A search among point defects in crystals that contain zirconium for a chosen maximum gap near the Fermi level

The question was which of 16 point defects in crystals that contain zirconium had a maximum gap near the Fermi level of 4.0 eV, within 0.1 eV. The maximum gap near the Fermi level was calculated for one candidate at a time with PBEsol in the unnamed code.

Before the search, the distance to the site's neighbours of every candidate was available from earlier work, and these values were tabulated as follows.

<table>
<tr><th>candidate</th><th>crystal structure</th><th>defect</th><th>mean distance to neighbours (Å)</th></tr>
<tr><td>Ba3ZrHf2O9</td><td>P4/mmm</td><td>Bi-doped, cell of 30 atoms</td><td>2.22</td></tr>
<tr><td>BaZrO3</td><td>P6_3/mmc</td><td>Cl-doped, cell of 30 atoms</td><td>2.84</td></tr>
<tr><td>Zr3HfO8</td><td>I-42m</td><td>Nb-doped, cell of 48 atoms</td><td>2.00</td></tr>
<tr><td>ZrHfO4</td><td>I-4m2</td><td>Ta-doped, cell of 30 atoms</td><td>2.01</td></tr>
<tr><td>ZrTi2Pb3O9</td><td>Pm</td><td>Tl-doped, cell of 30 atoms</td><td>2.71</td></tr>
<tr><td>ZrHf2TiO8</td><td>P-42m</td><td>La-doped, cell of 48 atoms</td><td>2.41</td></tr>
<tr><td>ZrSiC2</td><td>P6_3mc</td><td>Ta-doped, cell of 32 atoms</td><td>2.04</td></tr>
<tr><td>ZrO2</td><td>P2_1/c</td><td>Si-doped, cell of 24 atoms</td><td>2.27</td></tr>
<tr><td>ZrSiO4</td><td>I4_1/a</td><td>B-doped, cell of 60 atoms</td><td>1.51</td></tr>
<tr><td>Zr3TiO8</td><td>P-43m</td><td>Hf-doped, cell of 48 atoms</td><td>1.99</td></tr>
<tr><td>SrZrTeO6</td><td>P312</td><td>Hf-doped, cell of 54 atoms</td><td>2.09</td></tr>
<tr><td>Ba2ZrHfO6</td><td>P4/mmm</td><td>Nb-doped, cell of 40 atoms</td><td>2.03</td></tr>
<tr><td>ZrTiSe4</td><td>–</td><td>Sb-doped, sheet, cell of 36 atoms</td><td>2.90</td></tr>
<tr><td>ZrHfTi2O8</td><td>Pm</td><td>La-doped, cell of 48 atoms</td><td>2.33</td></tr>
<tr><td>Ba2ZrTiO6</td><td>Fm-3m</td><td>Nb-doped, cell of 40 atoms</td><td>1.99</td></tr>
<tr><td>Zr3HfSe8</td><td>–</td><td>Br-doped, sheet, cell of 36 atoms</td><td>2.88</td></tr>
</table>

Among point defects in crystals that contain zirconium, earlier results had shown that a larger distance to the site's neighbours was mostly accompanied by a smaller maximum gap near the Fermi level. I used this to choose the next candidate.

The calculation for Ta-doped ZrSiC2, the first candidate, gave 0.4 eV. As the result lay below the target, B-doped ZrSiO4 was taken next for its smaller distance to the site's neighbours of 1.51 Å, and it gave 4.1 eV. The search therefore ended with this crystal, which came within the tolerance of the target.